My aim in this section is to find the biaxial strain in the (0001) plane at which Ti3GeC2 (P6_3/mmc) attains a density of 5.49 g/cm³, to within 0.01 g/cm³. The calculations were done with PBEsol, using the unnamed plane-wave code. Calculations are available only at the following settings: -1.5, -0.75, 0, +0.75 and +1.5 %.

A first calculation at 0 % yields 5.54 g/cm³. It is known that stretching a crystal usually lowers its density. With the current value too high, this points me towards +0.75 %, where the result is 5.48 g/cm³. The result falls within the tolerance, and two runs were enough to reach it.